At which thickness of a film with (110) faces does the density of states near the Fermi level of NiRu (P4/mmm) come to 1.591 states/eV per atom, within 0.007 states/eV per atom? This is determined with PBE in GPAW 26.7.0. The accessible settings are limited to 5.5, 9.2, 12.8 and 16.5 Å.

At 9.2 Å, the first run yields 1.613 states/eV per atom.
Too high, but with one run the direction is unknown. A second run at 16.5 Å gives 1.552 states/eV per atom.
The target lies between the results at 9.2 Å and 16.5 Å, so the next run is at 12.8 Å, between them. It gives 1.593 states/eV per atom.
The result matches the target of 1.591 states/eV per atom within tolerance, and no further runs are needed.